# ScInCdO4 (R3m): setting the density by changing the biaxial strain in the (0001) plane

For ScInCdO4 (R3m), the biaxial strain in the (0001) plane is changed until the density is 5.644 g/cm³, within 0.008 g/cm³. All runs are done with AM05 in SIESTA. Only the values 0, +0.8, +1.6 and +2.4 % can be sampled in the calculations.

A first run at 0 % yields 5.750 g/cm³. The value is too high at this point. We moved to +0.8 %, since stretching a crystal usually lowers its density. The new value is 5.697 g/cm³.

A linear estimate from the last two runs puts the target near +1.60 %. The closest setting is +1.6 %. It gives 5.646 g/cm³. This result lies close enough to the target of 5.644 g/cm³. The search stops after three runs.

For reference, every run is listed below in the order it was made.

```
strain (%),density (g/cm³)
0,5.750
0.8,5.697
1.6,5.646
```